For Ti4WC5 (R-3m), which strain along [0001] under uniaxial stress gives a density of 6.931 g/cm³, to within 0.007 g/cm³? Calculations with PET-OMat-S, run in UPET, will tell us. The runs are restricted to 0, +1.2, +2.4 and +3.6 %, and no other settings can be used.

At 0 %, the first calculation gives 7.059 g/cm³. At this stage the value is too high. We know that stretching a crystal usually lowers its density, so we move to +2.4 % and obtain 6.971 g/cm³. A straight line through the last two runs reaches the target at about +3.5 %. The nearest available setting is +3.6 %, which gives 6.927 g/cm³. This result is close enough to the target, so no further runs are needed.

The runs discussed so far are summarised below, in the order in which they were performed.

| strain (%) | density (g/cm³) |
|---|---|
| 0 | 7.059 |
| 2.4 | 6.971 |
| 3.6 | 6.927 |